## Finding the biaxial strain in the (010) plane that gives Cd4SiGeO8 (P2/m) a chosen density

At what biaxial strain in the (010) plane does the density of Cd4SiGeO8 (P2/m) reach 7.158 g/cm³, to within 0.010 g/cm³? We answer this with calculations using r2SCAN in VASP. Only the settings 0, +0.8, +1.6 and +2.4 % are open to calculation, and no values in between can be tried.

Starting at +1.6 %, we find 7.007 g/cm³.

So far the value is too low. Physics gives a clear hint here: stretching a crystal usually lowers its density. Following that hint, we move to 0 % and obtain 7.155 g/cm³. The search is finished, since this value is close enough to 7.158 g/cm³. It took two runs.